### Effective hole mass of crystals of space group P6_3/mmc: search for a target value

This search looked among 9 crystals of space group P6_3/mmc for one with an effective hole mass of 0.27 mₑ, within 0.02 mₑ, calculating one candidate after another with PBEsol in VASP. The table below lists the minimum direct gap of each candidate, taken from earlier calculations.

| candidate | minimum direct gap (eV) |
|---|---|
| Li3P | 2.037 |
| ScAuO2 | 1.921 |
| Li3As | 1.804 |
| Li3N | 2.130 |
| MgWN2 | 1.720 |
| Sc2SO2 | 2.662 |
| ScInS3 | 1.010 |
| LaAlSe3 | 0.683 |
| Li3Sb | 1.838 |

Earlier results for crystals of space group P6_3/mmc showed that those with a larger minimum direct gap mostly had a larger effective hole mass. This guided the choice of candidates.

1. The first candidate was Li3As, with an effective hole mass of 0.49 mₑ.
2. The result was too high. Next came MgWN2, with a smaller minimum direct gap of 1.720 eV, which gave 0.37 mₑ.
3. Being too high, the result pointed to a smaller minimum direct gap. ScInS3 (1.010 eV) was calculated next and gave 0.26 mₑ.

This one fell within the tolerance and was taken as the result of the search for 0.27 mₑ.